Which of 10 films that contain scandium has a band gap of 0.530 eV, within 0.080 eV? Candidates are calculated one after another with PBE in VASP.

The table lists the mean nearest-neighbour distance for each candidate, known from earlier calculations.

```
candidate,crystal structure,film,mean nearest-neighbour distance (Å)
Sc2AlN3(10-10),P-3m1,5.4 Å,1.944
YSc4N5(100),C2/m,4.7 Å,2.035
ScSb(001),rock salt,17.6 Å,2.914
ScNbSi2(010),Pmc2_1,10.4 Å,2.532
ScAlO3(11-20),R-3,10.2 Å,1.907
Y2ScAlN4(11-20),R-3m,8.2 Å,2.127
ScAlN2(11-20),P3m1,8.3 Å,1.913
ScAuGe(110),half-Heusler,4.4 Å,2.655
Sc2InN3(10-10),P-3m1,8.4 Å,2.100
ScGaAu(11-20),P6_3mc,4.4 Å,2.789
```

In earlier results for films that contain scandium, crystals whose mean nearest-neighbour distance is larger mostly had a smaller band gap. The search follows this rule within the family.

1. ScNbSi2(010) comes first. Its band gap is 0.000 eV.
2. Since the result falls short of the target, Y2ScAlN4(11-20) follows, its mean nearest-neighbour distance being smaller at 2.127 Å. The result is 0.485 eV.

This is the crystal the search was looking for, found after two runs.